Calculations with VASP at the PBE level are applied to 11 crystals that contain tantalum, one at a time, to find a crystal whose volume per atom is 21.1 Å³ within 0.3 Å³. For all candidates the mean atomic mass is available in advance, as the following table shows.

| candidate | mean atomic mass (u) |
|---|---|
| TaNi3 (I4/mmm) | 89 |
| Sc2Ta (cubic Laves) | 90 |
| TaWSi4 (F-43m) | 80 |
| TaNiN2 (R-3m) | 67 |
| YTaTe2I (P4/mmm) | 130 |
| Ta3Si (R-3) | 143 |
| TaNb3F2 (P6/mmm) | 83 |
| PrTaH2 (P6mm) | 81 |
| Ta4Ga (Cmmm) | 159 |
| LiTaO3 (R3c) | 47 |
| Ta2Si2O (R-3m) | 87 |

The choice of candidates was guided by earlier results for crystals that contain tantalum, in which a higher mean atomic mass is mostly accompanied by a larger volume per atom.

1. The first candidate is TaNiN2, whose volume per atom comes out as 12.3 Å³.
2. The value lies below the target, which points to a candidate whose mean atomic mass is higher. For TaNi3, with 89 u, the result is 12.4 Å³.
3. As the result falls short of the target, the search turns to a crystal with a higher mean atomic mass, namely YTaTe2I (130 u), and obtains 39.4 Å³.
4. Joining the last two results by a straight line suggests a mean atomic mass near 102 u. The nearest remaining candidate is Sc2Ta, with 90 u, for which the result is 21.0 Å³.

The crystal thus satisfies the requirement, and the search concluded after four runs.